## Data on CoPtO2 (R-3m): density versus biaxial strain in the (10-10) plane

The aim here is to find the biaxial strain in the (10-10) plane at which the density of CoPtO2 (R-3m) reaches 11.70 g/cm³ within 0.04 g/cm³, using r2SCAN+SOC calculations in the unnamed plane-wave code. Runs are available at -1.5, 0, +1.5 and +3 % and at no other settings, which means the setting in question can only be one of these.

The search begins at 0 %, where the result is 11.60 g/cm³.

It is known that stretching a crystal usually lowers its density. With the current value too low, this pointed the search toward −1.5 %, and the run there gave 11.82 g/cm³. Although 11.70 g/cm³ falls between the results of the adjacent settings −1.5 % and 0 %, neither lies within the tolerance, so the search ends without a match. The best available setting is 0 %, giving 11.60 g/cm³, and interpolating linearly between the two results gives about −0.7 %.